For TiVO3 (R-3), the aim is to find the biaxial strain in the (0001) plane at which the volume per atom comes to 10.93 Å³ within 0.02 Å³. Calculations with SevenNet-0, carried out in SevenNet 0.13.0, settle the matter. Runs are possible at no settings other than -2, -1, 0, +1 and +2 %, so the question can be answered only to within the spacing of this set.

A first calculation at -1 % yields 10.84 Å³.

It is known that stretching a crystal usually gives it more volume. With the current value too low, this fixes the side on which the search must continue, and the run with 0 % returned 10.93 Å³. With this value inside the tolerance, the search comes to an end.